We looked for the biaxial strain in the (010) plane at which the volume per atom of ZrS2 (P2_1/c) comes to 20.16 Å³, allowing a tolerance of 0.04 Å³. Each run used PET-OMAD-S in UPET 0.3.1. Calculations are available only at the following settings: -1.6, -0.8, 0, +0.8 and +1.6 %.

The first run, at 0 %, gives 19.79 Å³.
The value so far is too low. Since stretching a crystal usually gives it more volume, the next setting to try is +1.6 %, which gives 20.18 Å³.
This is within the tolerance of the target, so the search stops here after two runs.
To hit 20.16 Å³ exactly, interpolation between the runs suggests a setting of about +1.518 %.